This search looked for the share of Sr replaced by Ca at which SrO (rock salt) had a band gap of 4.824 eV, within 0.030 eV. All runs used HSE06 in VASP. The calculations started from crystal structures that had been relaxed with r2SCAN. Calculations were possible only at 0, 25, 50, 75 and 100 %, so the search was restricted to these settings.

We started at 75 %, which gave 5.023 eV.

Because the value was too high and one run could not tell the direction, the next run was placed at 100 %. It gave 5.320 eV.

From the last two runs, a linear estimate placed the target near 58 %. We used the closest available setting, 50 %, and obtained 4.925 eV.

The change was in the right direction but too small, so we went on to 25 % and obtained 4.844 eV.

With 4.844 eV at 25 %, the target of 4.824 eV was met, after four runs.